This section describes a search: at which biaxial strain in the (10-10) plane does the band gap of Al2O3 (R-3c) come to 7.77 eV, within 0.04 eV? The calculations were done with HSE06@PBE, using GPAW. All structures used here were first relaxed with PBEsol. For this question the available settings are 0, +0.75, +1.5 and +2.25 %. Intermediate values cannot be run.

The search begins at +2.25 %, with a result of 7.45 eV. Since the first run, at the very edge of the range, fell short of the target, the search could only move one way. The run at +1.5 % followed and returned 7.65 eV. A straight line through the last two runs reaches the target at about +1.05 %. The nearest available setting is +0.75 %, which gives 7.84 eV. The search ends without a match. The target of 7.77 eV falls between the results for +0.75 % and +1.5 %, which are neighbours among the available settings, yet both miss it by more than the tolerance. Of the two, +0.75 % comes closest at 7.84 eV. Interpolating linearly, the target would be reached at about +1.03 %.